The task is to find, among 11 sheets that contain bromine, a crystal with an electron affinity of 4.25 eV, within 0.06 eV. The electron affinity is computed for one candidate after another, using r2SCAN+rVV10 in VASP 6.6.1. The geometries used here come from an earlier relaxation with PBE+D3(BJ). Before starting, we collect the band gap of each candidate. These results come from earlier calculations and appear in the table below.

| candidate | form | band gap (eV) |
|---|---|---|
| NbIBrO | single layer | 1.149 |
| ZrBrN | turned 180°, Br over N | 1.825 |
| SbBrO | single layer | 2.047 |
| YBr3 | 3 layers | 4.231 |
| CdHgBr4 | 2 layers | 2.429 |
| TiBrN | single layer | 0.881 |
| TiIrBr6 | single layer | 0.625 |
| Mg2BrCl3 | single layer | 6.470 |
| Sb2S2IBr | 2 layers | 1.932 |
| InBrO | 2 layers | 2.759 |
| TiBr3 | single layer | 0.492 |

We can use a trend found in earlier results for sheets that contain bromine. In these crystals, the electron affinity is mostly smaller where the band gap is larger. That guides our choice.

First we take Mg2BrCl3. Its electron affinity is 1.77 eV. We are below the target. We therefore move to a smaller band gap. The candidate CdHgBr4 has 2.429 eV and gives 4.90 eV. We draw a straight line through the last two results. It reaches the target near a band gap of 3.268 eV. The closest candidate left is InBrO (2.759 eV), which gives 4.80 eV. We are above the target. We therefore move to a larger band gap. The candidate YBr3 has 4.231 eV and gives 3.51 eV. Consider the range that the search rule and the earlier results allow. The wanted band gap lies between 2.759 eV and 4.231 eV. We check the untried candidates against this range. None of them falls inside it. The best result remains 4.80 eV, obtained for InBrO.